**Searching crystals of space group P6_3/mmc for a target density of states near the Fermi level**

Among 9 crystals of space group P6_3/mmc, which reaches a density of states near the Fermi level of 0.285 states/eV per atom to within 0.030 states/eV per atom? Calculations with VASP at the r2SCAN+rVV10 level, one crystal at a time, decide it. Prior to these runs, each structure was relaxed with r2SCAN+D3(BJ).

Known values of the mean atomic mass for the candidates:

\begin{tabular}{lr}
\hline
candidate & mean atomic mass (u) \\
\hline
NbS2 & 52.34 \\
TiS2 & 37.33 \\
TiSe2 & 68.60 \\
TiTe2 & 101.02 \\
W2N3 & 81.94 \\
TaSe2 & 112.96 \\
NbSe2 & 83.62 \\
VS2 & 38.35 \\
TaS2 & 81.69 \\
\hline
\end{tabular}

The choice is guided by earlier results for crystals of space group P6_3/mmc: where the mean atomic mass is higher, the density of states near the Fermi level is mostly higher.

Starting with TaSe2, the density of states near the Fermi level comes out as 0.764 states/eV per atom.

Too high. Next is TiSe2, with the lower mean atomic mass of 68.60 u, giving 0.284 states/eV per atom.

The target, 0.285 states/eV per atom, is met within tolerance, so the search ends with this crystal after two runs.